### Tuning the mean nearest-neighbour distance of MnSi (P2_13) by strain along [110] under uniaxial stress

Sought: the strain along [110] under uniaxial stress at which MnSi (P2_13) has a mean nearest-neighbour distance of 2.3002 Å, within 0.0010 Å. Calculated with MACE-MPA-0 in MACE. The settings open to calculation are -2.4, -1.2, 0, +1.2 and +2.4 %, and no others.

First run at 0 %: 2.2939 Å.

The current value is too low. It is known that stretching a crystal usually moves its atoms apart. The next setting is therefore +2.4 %, giving 2.3069 Å.

By a straight line through the last two runs, the target lies near +1.2 %. At +1.2 %, the nearest available setting, the result is 2.3000 Å.

That is close enough to the target, so the search stops here.